Which biaxial strain in the (0001) plane brings the mean nearest-neighbour distance of InFe2Co4Si (R-3m) to 2.371 Å? We accept anything within 0.001 Å. To find out, we run MACE-MPA-0 in MACE. There are runs at 0, +1, +2 and +3 %. Those are the only settings we can use.

We start at 0 %. The result is 2.375 Å. With the extreme setting yielding an excessive value in the first run, the remaining candidates all lie on a single side. The subsequent calculation at +1 % returns 2.371 Å. This meets the target 2.371 Å within the tolerance. No more runs are needed.